Which of the crystals that contain niobium has the wanted transverse speed of sound

The task is to find which of 8 crystals that contain niobium has a transverse speed of sound of 3.2 km/s, to within 0.1 km/s. We work through the candidates one by one. The calculations use PET-OMat-S in UPET 0.3.1.

We already know the mean atomic mass for all candidates. The table shows these values.

| candidate | structure | mean atomic mass (u) |
|---|---|---|
| NbFeBi | half-Heusler | 119.24 |
| Ta4NbC5 | R-3m | 87.68 |
| Zr2NbMoB8 | Pmmm | 38.15 |
| Nb4MoCN4 | R3m | 53.56 |
| TaNbSe8 | P422 | 90.56 |
| Ta5NbPtIr | Pmm2 | 173.12 |
| Nb2AlN | P6_3/mmc | 56.70 |
| NbVO4 | I4_1md | 34.64 |

I used a trend from earlier results for crystals that contain niobium. In these, a higher mean atomic mass mostly comes with a lower transverse speed of sound.

The search begins with Zr2NbMoB8. Its transverse speed of sound is 5.5 km/s.

Since the result is too high, we look for a higher mean atomic mass. NbFeBi has 119.24 u. Its result is 2.5 km/s.

Fitting a straight line to the last two results, we expect the target at a mean atomic mass of about 100.32 u. The best match left is TaNbSe8, with 90.56 u. This gives 2.3 km/s.

For TaNbSe8, the result went the wrong way. The rule of thumb does not hold here. The mean atomic mass alone does not decide the result. The search goes on. Since the result is too low, we look for a lower mean atomic mass. Nb4MoCN4 has 53.56 u. Its result is 3.2 km/s.

It meets the target within the tolerance. The search needed four runs to find this crystal.